# Films that contain beryllium and their electron affinities: finding a match

The goal is an electron affinity of 3.821 eV, with a tolerance of 0.040 eV, among 12 films that contain beryllium. We work through them one by one with PBEsol calculations in VASP. We can start from what earlier calculations tell us, namely the band gap of each candidate:

| candidate | crystal structure | film | band gap (eV) |
|---|---|---|---|
| Be3Te2O(110) | – | 12 Å, O at the surface | 0.64 |
| MgBeSe2(11-20) | P3m1 | 7.8 Å | 3.01 |
| ZnBeS2(11-20) | R3m | 7.2 Å | 3.04 |
| Mg4Be2Ge3(111) | – | 11 Å, Be at the surface | 0.32 |
| MgBeHgS3(11-20) | P3m1 | 7.7 Å | 1.96 |
| Be5Sn5Sb4P6(110) | – | 10 Å, Sb at the surface | 0.43 |
| Be2Cd3TeS4(100) | I-4m2 | 3.9 Å | 1.30 |
| Be3HgSe2S2(11-20) | R3m | 7.3 Å | 1.74 |
| Mg2BeSi3N6(110) | – | 10 Å, Be at the surface | 2.74 |
| ZnBeCdSe3(11-20) | P3m1 | 7.9 Å | 1.97 |
| BeCd4Te3Se2(010) | Cm | 8.6 Å | 1.59 |
| ZnBe3O4(110) | Amm2 | 3.9 Å | 3.46 |

For films that contain beryllium, the band gap and the electron affinity have mostly moved in opposite directions in earlier results: a larger band gap, a smaller electron affinity. That tells us where to look next.

For the first run we take Mg2BeSi3N6(110) and get 3.575 eV. The result is below the target, so we pick a crystal with a smaller band gap, namely ZnBeCdSe3(11-20) at 1.97 eV, and get 3.837 eV. This result falls within the tolerance, which makes this crystal the one being looked for.